For Ti3MoSi2C6 (C2), a strain normal to the plane of -2.58 % is targeted, with a tolerance of 0.30 %. The biaxial strain in the (001) plane is varied, and each setting is calculated with PBEsol in the unnamed plane-wave code. The search is restricted to -2, -1, +1 and +2 %, since runs are possible at these settings alone.

At -1 %, the result is 1.29 %. The value obtained so far was too high. It is known that a crystal that is stretched in a plane usually gets thinner across it. The next run therefore used +1 %, on the side this points to. It gave -1.29 %.

The last two runs suggest, by a linear estimate, a setting of about +2.0 %. The closest available one is +2 %. It gives -2.59 %. This result lies within the tolerance, so the search ends here.